For BP (zinc blende), we want a volume per atom of 11.85 Å³ (within 0.02 Å³) and ask which strain along [111] under uniaxial stress gives it. Calculations with PBEsol in SIESTA 5.4.2 were used to find out. The runs were limited to -1, 0, +1 and +2 %, so no other settings were available to us.

The run at 0 % comes out at 11.81 Å³. Since stretching a crystal usually gives it more volume and our value was too low, it made sense to try +1 % next. That run gave 11.91 Å³. In the end no setting worked. The settings 0 % and +1 % are neighbours, and 11.85 Å³ falls between their results, yet both miss the tolerance. The nearest is 0 %, giving 11.81 Å³, and a linear interpolation puts the target at roughly +0.4 %.